At which biaxial strain in the (001) plane does the strain normal to the plane of Rh (fcc) reach 1.41 %, within 0.10 %? Calculations with MEAM in LAMMPS 22 Jul 2025 answer this. We are restricted to runs at -1.5, -0.75, +0.75 and +1.5 %.

We start at +1.5 %. The result is -1.37 %. The value so far is too low. Since a crystal that is stretched in a plane usually gets thinner across it, the next setting to try is -0.75 %, which gives 0.68 %. From a straight line through the two latest points, the target should be near -1.55 %. At -1.5 %, the nearest possible setting, we get 1.36 %. This meets the target: at -1.5 % we obtain 1.36 %, after three runs in total.